To find the crystal among 9 crystals of space group P-4m2 whose maximum zone-centre phonon frequency without LO shift is 367.67 cm⁻¹, within 9.00 cm⁻¹, the candidates were calculated one by one with GPAW 26.7.0 at the LDA level.

The volume per atom of each candidate is already known from earlier calculations and is listed in the table below.

```
candidate  volume per atom (Å³)
CsNaMgSe2                  30.5
Ga3InSb4                   29.0
In2SbAs                    30.2
GaInSb2                    30.3
Si5Sn3                     24.5
ZnCdTe2                    29.5
Al2SbAs                    25.3
Ga2SbAs                    24.9
ZnCdO2                     13.2
```

Among crystals of space group P-4m2, previous results suggest that when the volume per atom is larger, the maximum zone-centre phonon frequency without LO shift is mostly lower, so this relation was used to select candidates.

The search begins with ZnCdO2, for which the calculation gives 518.36 cm⁻¹. The result is too high, which points to a larger volume per atom. The next candidate is therefore Si5Sn3, with a volume per atom of 24.5 Å³, and it gives 429.06 cm⁻¹. Since the result is too high, I chose a crystal with a larger volume per atom next, namely Ga3InSb4 (29.0 Å³), and it gives 222.45 cm⁻¹. A straight line through the last two results puts the target at a volume per atom of about 25.8 Å³. Of the remaining candidates, Al2SbAs comes closest with 25.3 Å³, and it gives 362.15 cm⁻¹. Since this result lies within the tolerance, this crystal is the one being looked for, and the search was complete after four runs.